### Search over biaxial strain in its plane for the mean nearest-neighbour distance of PtS2 (single layer)

The aim was a mean nearest-neighbour distance of 2.453 Å for PtS2 (single layer), with a tolerance of 0.001 Å, reached by varying the biaxial strain in its plane. All runs were done in tblite 0.8.0 at the GFN1-xTB level. Runs were available for 0, +1.2, +2.4 and +4.8 %, and only for these.

The run at 0 % came first and yielded 2.423 Å. +1.2 % was run next and gave 2.429 Å. It lay on the side indicated by physics, since stretching a crystal usually moves its atoms apart and the value so far had been too low. From the last two runs, a linear estimate placed the target near +6.0 %. Since +4.8 % was the closest available setting, it was used, giving 2.452 Å. Since this met the target within the tolerance, the search was complete after three runs.

The table below lists each run described above, in chronological order.

<table>
<tr><th>strain (%)</th><th>mean nearest-neighbour distance (Å)</th></tr>
<tr><td>0</td><td>2.423</td></tr>
<tr><td>1.2</td><td>2.429</td></tr>
<tr><td>4.8</td><td>2.452</td></tr>
</table>